# The minimum direct gap of crystals that contain gallium and the search for a target value

The question was which of 14 crystals that contain gallium would reach a minimum direct gap of 1.22 eV, to within 0.20 eV. To answer it, the minimum direct gap was calculated for one candidate after another with HSE06, using VASP. For the geometry, structures that had previously been relaxed with r2SCAN were used.

The table below gives the mean atomic mass of every candidate, which was known before the search.

| candidate | structure | mean atomic mass (u) |
|---|---|---|
| AlGa2Sb2P | P3m1 | 73.49 |
| Al5GaP6 | P3m1 | 32.54 |
| Mg2Sc3GaO8 | R-3m | 27.23 |
| GaAlP2 | I-42d | 39.66 |
| AlGa4InSb6 | Cm | 95.94 |
| Y6ScGaN8 | P2/m | 47.51 |
| Ga4BSb2As3 | R3m | 75.80 |
| AlGaBN3 | P3m1 | 24.92 |
| AlGa3P4 | P-43m | 45.01 |
| GaAgHg2Se3S | Cm | 105.97 |
| GaSb | wurtzite | 95.74 |
| Ga2In3Sb5 | C2 | 109.27 |
| Ga5BAs6 | P3m1 | 67.41 |
| AlGaIn2As4 | Cm | 78.25 |

Among crystals that contain gallium, a higher mean atomic mass had mostly come with a smaller minimum direct gap in earlier results, so this trend was followed when picking candidates. First, Ga4BSb2As3 was calculated, giving a minimum direct gap of 0.42 eV. To bring the value up, a candidate with a lower mean atomic mass was needed. The choice was AlGa2Sb2P, at 73.49 u, and its result was 0.78 eV. The value was too low. The next candidate therefore had a lower mean atomic mass: Ga5BAs6, with 67.41 u, which gave 0.67 eV. The result for Ga5BAs6 moved away from the target, against the rule of thumb, which showed that the mean atomic mass was not all that mattered. The search continued. To bring the value up, a candidate with a lower mean atomic mass was needed. The choice was Y6ScGaN8, at 47.51 u, and its result was 1.32 eV. Since this was close enough to 1.22 eV, this crystal was the one looked for and the search ended after four runs.